The aim is to find, among 11 crystals that contain indium, a crystal with a maximum zone-centre phonon frequency without LO shift of 670.68 cm⁻¹ within 20.00 cm⁻¹. Candidates are calculated one after another with MACE-MPA-0 in MACE. The bulk modulus of each candidate is known from earlier calculations and is listed below.

```
candidate   structure  bulk modulus (GPa)
Be4InAu3           R3               134.9
Sc6InN7          R-3m               185.3
Sc5InN6          P2/m               187.7
In3NiAg          P3m1                71.5
Al2GaInN4        P2/m               232.3
Ti4In2CN        P-3m1               143.9
AlInSbN          P3m1                60.2
YSc2In2N5          Cm               164.7
In2Ni3Pd        P-6m2                99.1
InFe2Co4Sb       R-3m               180.6
InBSb2            R3m                39.0
```

Among crystals that contain indium, a higher bulk modulus mostly goes with a higher maximum zone-centre phonon frequency without LO shift, according to earlier results. The search uses this to choose the next candidate.

Calculating Be4InAu3 first gives a maximum zone-centre phonon frequency without LO shift of 364.08 cm⁻¹. The result lies below the target. The next candidate therefore has a higher bulk modulus: Al2GaInN4, at 232.3 GPa, which gives 680.40 cm⁻¹. That matches the target of 670.68 cm⁻¹, so this is the crystal that was sought.